In search of the right biaxial strain in the (100) plane: the maximum zone-centre phonon frequency without LO shift of Ga (Cmce)

At which biaxial strain in the (100) plane does the maximum zone-centre phonon frequency without LO shift of Ga (Cmce) come to 219 cm⁻¹, within 1 cm⁻¹? I tried to answer this with PBE calculations in GPAW. I could only run the calculations at 0, +1.2, +2.4 and +3.6 %, so the answer has to come from those settings.

I began with 0 %, which gives 222 cm⁻¹. At the edge of the available range, the first setting gives a value above the target. The search is thus restricted to one side. Setting +2.4 % is tried next and yields 215 cm⁻¹. Drawing a straight line through the last two results, I expect the target near +1.0 %. I ran the closest available setting, +1.2 %, and got 219 cm⁻¹. Since this is within the tolerance, there was no need for another run.